## Finding the number of layers that gives HfSeS (P-3m1) a chosen band gap

Problem: find the number of layers for which the calculated band gap of HfSeS (P-3m1) lies within 0.01 eV of 0.64 eV. Method: PBE+D3(BJ), in GPAW 26.7.0. Only the following settings are available for runs: 1, 2, 3 and 4 layers.

The run at 3 layers comes first and gives 0.61 eV.

This is too low, and one run cannot tell us which way to go. A second run at 2 layers gives 0.64 eV.

Since this is within the tolerance, the search is finished after two runs.